We look for the biaxial strain in the (100) plane that brings the mean nearest-neighbour distance of La2ScAlO6 (C2/m) to 2.0093 Å, with a tolerance of 0.0020 Å. The calculations use r2SCAN as implemented in VASP 6.6.1. The calculations are limited to a fixed set of settings, namely -1.5, 0, +1.5 and +3 %.

A first calculation at +1.5 % yields 2.0368 Å. So far the value is too high. Since stretching a crystal usually moves its atoms apart, the next run moves to the side that this points to, with -1.5 %, and gives 2.0082 Å.

This is close enough to the target of 2.0093 Å, within the tolerance, and the search ends after two runs. Between the runs, an interpolation suggests that 2.0093 Å is reached exactly at about -1.38 %.